This record covers a search among 9 crystals that contain cadmium for a formation energy of -0.3883 eV/atom within 0.0200 eV/atom. The formation energy of each candidate was calculated individually, using PBE in CP2K 2026.2. Previously calculated mean nearest-neighbour distances of the candidates are listed below.

| candidate | structure | mean nearest-neighbour distance (Å) |
|---|---|---|
| CdPb3Se4 | R-3m | 3.03 |
| Ta2CdMo | Heusler | 2.86 |
| CdAu | CsCl type | 2.93 |
| Cd8Te3Se3S2 | Pmm2 | 2.73 |
| CdW6SnSe6 | P-6 | 2.75 |
| Zn2Cd2SeS3 | P3m1 | 2.45 |
| Zn3Cd4S7 | Imm2 | 2.44 |
| CdHgSeS | P3m1 | 2.62 |
| Cd2HgTe2Se | I-4m2 | 2.80 |

Earlier results for crystals that contain cadmium showed that those with a larger mean nearest-neighbour distance mostly had a higher formation energy. This trend was used to choose the next candidate.

Run one was done for Zn2Cd2SeS3 and gave -0.7264 eV/atom. With the result too low, the search moved to a larger mean nearest-neighbour distance: CdHgSeS (2.62 Å), which gave -0.4174 eV/atom. The value was below the target. Cd8Te3Se3S2 followed, with a larger mean nearest-neighbour distance of 2.73 Å, and yielded -0.3960 eV/atom. This crystal satisfied the criterion, and the search was closed.